Goal: an ionisation energy of 5.4 eV (tolerance 0.1 eV) among 15 films that contain aluminium. Method: PBE+D3 in CP2K, one candidate per run. All structures used here had first been relaxed with PBE.

Earlier calculations provide the band gap for all candidates. I list them here.

```json
[
  {"candidate": "AlPO4(001)", "crystal structure": "P2_1", "film": "9.0 Å", "band gap (eV)": 3.702},
  {"candidate": "AlInO3(11-20)", "crystal structure": "R3c", "film": "7.8 Å", "band gap (eV)": 1.692},
  {"candidate": "Al4InN5(10-10)", "crystal structure": "–", "film": "14 Å, In at the surface", "band gap (eV)": 0.751},
  {"candidate": "Al5Ga5In5As9P6(010)", "crystal structure": "–", "film": "10 Å, P at the surface", "band gap (eV)": 0.820},
  {"candidate": "Al3Ga3Sb3As2P(10-10)", "crystal structure": "P31m", "film": "18.8 Å", "band gap (eV)": 0.492},
  {"candidate": "SrAl2Si2(10-11)", "crystal structure": "P-3m1", "film": "6.5 Å", "band gap (eV)": 0.230},
  {"candidate": "AlGaInAs3(010)", "crystal structure": "–", "film": "10 Å, As at the surface", "band gap (eV)": 0.796},
  {"candidate": "NaLiAl2S4(11-20)", "crystal structure": "P3m1", "film": "9.6 Å", "band gap (eV)": 2.233},
  {"candidate": "Al4AsP3(11-20)", "crystal structure": "R3m", "film": "3.9 Å", "band gap (eV)": 2.239},
  {"candidate": "GaAl3N4(11-20)", "crystal structure": "P3m1", "film": "7.9 Å", "band gap (eV)": 2.385},
  {"candidate": "Al2GaSb3(11-20)", "crystal structure": "P3m1", "film": "4.4 Å", "band gap (eV)": 1.300},
  {"candidate": "Al5Ga5In5Sb6As9(010)", "crystal structure": "–", "film": "10 Å, Sb at the surface", "band gap (eV)": 0.276},
  {"candidate": "AlAs(110)", "crystal structure": "zinc blende", "film": "14.2 Å", "band gap (eV)": 0.877},
  {"candidate": "Al5As4P(11-20)", "crystal structure": "R3m", "film": "8.0 Å", "band gap (eV)": 1.234},
  {"candidate": "AlN(110)", "crystal structure": "zinc blende", "film": "9.3 Å", "band gap (eV)": 2.683}
]
```

Among films that contain aluminium, earlier results indicate that a larger band gap usually comes with a higher ionisation energy. This tells me which candidate to try.

I started with NaLiAl2S4(11-20) and obtained 5.8 eV. To bring the value down, I picked AlInO3(11-20), with a smaller band gap (1.692 eV), and got 6.7 eV. Against the rule of thumb, AlInO3(11-20) moved away from the target. Since the band gap does not decide everything, I carried on. To bring the value down, I picked Al5Ga5In5Sb6As9(010), with a smaller band gap (0.276 eV), and got 4.3 eV. A straight line through the last two results puts the target at a band gap of about 0.925 eV. Of the remaining candidates, AlAs(110) comes nearest (0.877 eV), and it gave 5.4 eV. This crystal is the one I was looking for.